Calculations with PBE+D3(BJ) in VASP are used to find the share of S replaced by Se that brings the lattice parameter c of HfS2 (CdI2 type) to 5.792 Å, within 0.010 Å. Calculations can be done at 0, 12.5, 50, 75 and 100 % and at no other setting.

The search begins at 75 %, with a result of 6.027 Å. This is too high, and one run does not show which way to go, so a second run is made at 50 %. It gives 5.956 Å. The direction was right, but the step was too short. A run further on, at 12.5 %, gives 5.815 Å. Moving in the same direction, since the last step did not go far enough, the next run at 0 % yields 5.754 Å. The neighbouring settings 0 % and 12.5 % give results on either side of 5.792 Å, but neither lies within the tolerance. The closer of the two is 12.5 %, with 5.815 Å. A straight line between the two results reaches 5.792 Å at about 8 %.